We search 9 crystals that contain selenium for a minimum direct gap of 0.728 eV, allowing 0.020 eV. The candidates are calculated one after another with PBE+rVV10L, using VASP. All crystal structures had first been relaxed with rVV10, and the calculations start from these.

Below, each candidate is listed with its mean atomic mass, which is known beforehand.

```
candidate	structure	mean atomic mass (u)
PbSeO3	P2_1/m	67
GeSnSe2	Pmc2_1	87
GaAsP2Se6	R3	68
GeSb2Te2Se2	R3m	104
Ge2SeS	Pmc2_1	64
SnSe	Pnma	99
WMoTe2Se2	P-6m2	115
WMo3Se6S2	P3m1	84
Mo2Te3Se	P3m1	109
```

The choice is guided by earlier results for crystals that contain selenium, in which a higher mean atomic mass mostly comes with a smaller minimum direct gap.

We begin with GeSnSe2. Its minimum direct gap comes out as 0.881 eV.

This is too high, so the next candidate should have a higher mean atomic mass: SnSe, with 99 u. It gives 0.810 eV.

The linear estimate from the last two results is a mean atomic mass of about 113 u. Of the crystals left, WMoTe2Se2, at 115 u, is nearest, and it gives 0.676 eV.

From a straight line through the two latest results, we expect the target near a mean atomic mass of 109 u. The nearest remaining candidate is Mo2Te3Se, with 109 u, which gives 0.735 eV.

No further crystals need to be checked, since this one is within the tolerance of the target.